This search covers 10 crystals that contain bismuth. The target effective hole mass is 0.6 mₑ, within 0.1 mₑ. Candidates are calculated one after the other with r2SCAN+D3(BJ) in VASP. The minimum direct gap of every candidate is known from earlier calculations:

```
candidate	structure	minimum direct gap (eV)
Ag2Bi2SO3	Imm2	0.62
Bi3SbTe3Se3	Cm	0.40
Bi3SbTe4Se2	Pm	0.44
BiSb3Te2Se4	Cm	0.68
BiIO	Pnma	2.51
BiSI	Pnma	2.14
KBiO2	R-3m	2.08
Bi4Te3O3	R3m	1.00
BiTeI	P6_3mc	1.54
BiSbSe3	C2/m	0.74
```

Guide for the search: in earlier results for crystals that contain bismuth, the effective hole mass is mostly larger where the minimum direct gap is larger. Start with KBiO2. The run gives 2.1 mₑ. Above the target. Next candidate: Bi3SbTe3Se3, with a smaller minimum direct gap of 0.40 eV. Result: 0.1 mₑ. A linear estimate places the target near a minimum direct gap of 0.82 eV. The next candidate is BiSbSe3 (0.74 eV), the closest of those remaining, with a result of 0.6 mₑ. This crystal is the one sought. The search ends.